Here there are 9 crystals that contain tin, and the goal is the one whose shear modulus comes to 11.21 GPa, within 2.00 GPa. Each candidate is calculated separately with SevenNet-0, using SevenNet 0.13.0.

To start with, this is the volume per atom of each candidate from earlier calculations:

```
candidate          volume per atom (Å³)
BaZr2SnO6 (Pmm2)                   15.4
Mg4GeSnO8 (P3m1)                   12.0
CaMoSnO6 (P312)                    13.8
ZrHfSnO6 (P3m1)                    11.3
Li2Au3Sn (C2/m)                    17.8
AlCuSnO4 (Imma)                    11.4
AuPtSn8 (C222)                     25.6
Si2GeSn3Se12 (P1)                  30.1
Si6GeSnC6 (R3m)                    12.5
```

Earlier results for crystals that contain tin show that a larger volume per atom mostly goes with a lower shear modulus, and we use that to pick the next candidate. First up is CaMoSnO6, which gives 34.35 GPa. The result is too high, so a crystal with a larger volume per atom comes next: Li2Au3Sn, with a volume per atom of 17.8 Å³. It gives 10.94 GPa. With that result, close to 11.21 GPa, this crystal is the one the search was looking for.